We search 10 crystals of four elements for one with a mean nearest-neighbour distance of 2.1242 Å, within 0.0200 Å. Each candidate is calculated separately with MACE-MPA-0 in MACE.

Each candidate's mean atomic mass is given here:

| candidate | structure | mean atomic mass (u) |
|---|---|---|
| ErNiRuSi2 | I-4m2 | 76.64 |
| YNbMn2O6 | Cc | 38.77 |
| BaCaTa2O6 | I-42m | 63.53 |
| SrZrAl4Pd4 | P4mm | 71.25 |
| Mg2Zn2Te3Se | Fmm2 | 80.14 |
| VCrCN | P4/mmm | 32.24 |
| LaGdV2O6 | P4/mmm | 49.40 |
| TiSi2CO8 | C2 | 20.34 |
| BeGeAsP | R3m | 46.88 |
| YSc2InN4 | C2/m | 43.71 |

Earlier results show a trend for crystals of four elements. A higher mean atomic mass usually comes with a larger mean nearest-neighbour distance. We choose candidates with this in mind.

We calculate BaCaTa2O6 first and get 2.1746 Å. Above target. LaGdV2O6 has a lower mean atomic mass, 49.40 u, and gives 2.1267 Å. This is the crystal we wanted. We stop here.